Using G0W0@PBEsol in VASP, we look for the pressure at which NaCl (rock salt) reaches a minimum direct gap of 8.498 eV, allowing a deviation of 0.040 eV. These calculations start from structures relaxed with PBEsol, not with the method used for the properties themselves. The calculations can only be run at the following settings: 0, 2, 4, 6 and 8 GPa.

At 0 GPa, the starting point, the result is 8.018 eV. Since the first run, made at the end of the range, gave a value that was too low, every setting that could raise it lies on the same side. We take 4 GPa next and find 8.490 eV. With this value inside the tolerance, the search is complete after two runs.